# A search among single layers for a given ionisation energy

This search looks among 8 single layers for one with an ionisation energy of 5.41 eV, within 0.01 eV. Candidates are calculated one by one with PBE in CP2K. Before these calculations, the structures had been relaxed with r2SCAN.

The band gap of every candidate is known from earlier calculations. We list them below.

```
candidate      band gap (eV)
Pb3BiSb5Te12             0.8
PbSb2Te4                 0.8
Pb3Bi2Sb4Te12            0.8
GaTe                     1.5
Pb3Bi5SbTe12             0.9
PbBi2Te4                 1.0
GaSe                     1.9
Ga3TeSe2                 1.6
```

Among single layers, a larger band gap mostly goes with a higher ionisation energy. This follows from earlier results and guides the search. Pb3Bi5SbTe12 is the first candidate. It gives 5.36 eV. This is under the target. Next is PbBi2Te4, with a larger band gap of 1.0 eV. The result is 5.41 eV. This is the crystal we were looking for. No more candidates are needed.